Target: a maximum lasting d-shell moment of 1.91 μB ± 0.20 μB, sought among 11 crystals that contain oxygen. Each candidate is a separate PBEsol+DMFT calculation in w2dynamics 1.1.5 on the bands of Quantum ESPRESSO 7.5. The crystal structures had been relaxed beforehand with r2SCAN, not with the method used for these calculations. The DMFT results are for the paramagnetic state at 600 K. The table below lists the maximum instantaneous d-shell moment of each candidate, taken from earlier calculations.

\begin{tabular}{lrr}
\hline
candidate & structure & max. instantaneous moment of a d shell (μB) \\
\hline
BaMo2O6 & P-31m & 1.66 \\
Al3W2MoO12 & C2/m & 1.61 \\
NiCuO2 & R-3m & 1.67 \\
Ba3PdO4 & I4/mmm & 0.85 \\
BaSrHfNbO6 & F-43m & 1.48 \\
VO2 & I4\_1/amd & 1.58 \\
Mn3WO6 & R-3 & 4.84 \\
Fe2O3 & R-3c & 4.74 \\
Ba2FePbO6 & Fm-3m & 3.87 \\
Mn3TeO6 & R-3 & 4.87 \\
NbGaO2 & R-3m & 1.53 \\
\hline
\end{tabular}

For crystals that contain oxygen, earlier results link a larger maximum instantaneous d-shell moment to a larger maximum lasting d-shell moment in most cases, so candidates were chosen with this in mind. First candidate: Mn3TeO6, 4.85 μB. With the result too high, the next choice is NiCuO2, which has a smaller maximum instantaneous d-shell moment (1.67 μB). The calculation gives 1.40 μB. The value is below the target, so Ba2FePbO6 is chosen for its larger maximum instantaneous d-shell moment of 3.87 μB. Its result is 3.70 μB. The search was closed at this point. Its rule, together with the values found so far, narrows the maximum instantaneous d-shell moment of the crystal sought to between 1.67 μB and 3.87 μB. None of the candidates still untried lies within that range, and the closest result remains NiCuO2's, at 1.40 μB.